# Crystals that contain zinc screened for a target band gap

Here the question is which of 15 crystals that contain zinc reaches a band gap of 1.2 eV within 0.1 eV, answered by calculating one candidate at a time with optB88-vdW in VASP 6.6.1. Before these calculations, the structures had been relaxed with PBEsol.

The mean atomic mass is already known for every candidate and is listed below.

| candidate | structure | mean atomic mass (u) |
|---|---|---|
| Zn2InCuSe4 | I-42m | 78.1 |
| MgZn4O5 | Cm | 36.6 |
| ZnCdSe2 | P3m1 | 83.9 |
| MgZn2Cd2O5 | Cm | 46.0 |
| MgZn2O3 | Immm | 33.8 |
| MgZnAgSi | F-43m | 56.4 |
| ZnCu2PbSe4 | I-42m | 89.4 |
| ZnCuAg | Imma | 78.9 |
| Mn2ZnNi4Si | R-3m | 54.8 |
| MgZnAgPb | F-43m | 101.2 |
| Zn2AgAu | P4/mmm | 108.9 |
| Mg5Zn3O8 | I4/mmm | 27.9 |
| Zn4In2CuAgSe8 | Amm2 | 80.9 |
| Mg5Zn3O8 | R3m | 27.9 |
| Zn3Cd2S5 | R3m | 58.1 |

In earlier results for crystals that contain zinc, a higher mean atomic mass usually came with a smaller band gap. Candidates were selected with this in mind.

Calculation starts with MgZn2Cd2O5, which gives 0.6 eV.

Since the value falls short, a candidate with a lower mean atomic mass comes next. That is Mg5Zn3O8 (R3m) (27.9 u), which gives 2.6 eV.

Next, MgZn4O5 is chosen, since its mean atomic mass of 36.6 u lies nearest to 40.6 u, where a straight line through the last two results meets the target. It gives 1.2 eV.

Hence this crystal is the one being looked for, and no further candidates need to be examined.